### Screening crystals that contain chromium by maximum atomic spin moment

Question: which of 9 crystals that contain chromium has a maximum atomic spin moment of 3.15 μB, within 0.05 μB? The maximum atomic spin moment is calculated one candidate at a time with PBEsol in the unnamed plane-wave code. Earlier calculations give the volume per atom of each candidate:

\begin{tabular}{lrr}
\hline
candidate & structure & volume per atom (Å³) \\
\hline
CrWN2 & R-3m & 9.319 \\
CrNi3 & I4/mmm & 10.526 \\
ZrTi3CrN5 & I4mm & 9.764 \\
Cr3FeAs4 & P2/m & 14.863 \\
Ca2TiCrO6 & P4/mmm & 10.853 \\
CrS & NiAs type & 13.371 \\
Cr2CoSe4 & C2/m & 17.193 \\
Cr2TeSe & Amm2 & 19.269 \\
Ti2CrN3 & Immm & 8.996 \\
\hline
\end{tabular}

Among crystals that contain chromium, a larger volume per atom has mostly gone with a larger maximum atomic spin moment in earlier results. The search uses this to pick candidates. The search starts at CrS, which gives a maximum atomic spin moment of 2.20 μB. To bring the value up, Cr2TeSe is chosen for its larger volume per atom (19.269 Å³). Result: 3.12 μB. This crystal matches the target within the tolerance, which ends the search after two runs.